A target formation energy among crystals that contain titanium

Using r2SCAN in VASP, we calculate the formation energy of 11 crystals that contain titanium one at a time until one comes to −0.417 eV/atom, within 0.100 eV/atom. From earlier calculations, the candidates have these values of mean nearest-neighbour distance:

```
candidate   structure  mean nearest-neighbour distance (Å)
HfTiN2O          I4mm                                1.927
Ti2TaVSi4        Pmmm                                2.541
TiNbSe4        Pmn2_1                                2.531
BaTiO3       P6_3/mmc                                2.154
ZrHfTiO6         Imm2                                2.122
TiNb2Al9         C2/m                                2.696
TiNbAl5Cu      P4/mmm                                2.685
TiSnO4           P312                                1.835
ZrTi2Mo2N5       C2/m                                2.079
TiCu7           P-6m2                                2.551
TiNbC2           P2/m                                2.178
```

We choose with a rule drawn from earlier results for crystals that contain titanium: a larger mean nearest-neighbour distance mostly means a higher formation energy.

Our first choice is ZrTi2Mo2N5. Its formation energy is −1.308 eV/atom. The value is below the target, so we turn to a crystal with a larger mean nearest-neighbour distance. For BaTiO3, at 2.154 Å, the result is −3.284 eV/atom. The result for BaTiO3 moved away from the target, against the rule of thumb, so the mean nearest-neighbour distance is evidently not all that counts. We continue the search. To bring the value up, we pick TiNbAl5Cu, whose mean nearest-neighbour distance of 2.685 Å is larger. This yields −0.299 eV/atom. The value exceeds the target, so we turn to a crystal with a smaller mean nearest-neighbour distance. For TiCu7, at 2.551 Å, the result is 0.044 eV/atom. Here the rule of thumb fails, since TiCu7 moves the result away from the target. We bear in mind that the mean nearest-neighbour distance is not all that counts and continue. To bring the value down, we pick Ti2TaVSi4, whose mean nearest-neighbour distance of 2.541 Å is smaller. This yields −0.397 eV/atom. So this crystal is the answer, matching −0.417 eV/atom closely enough.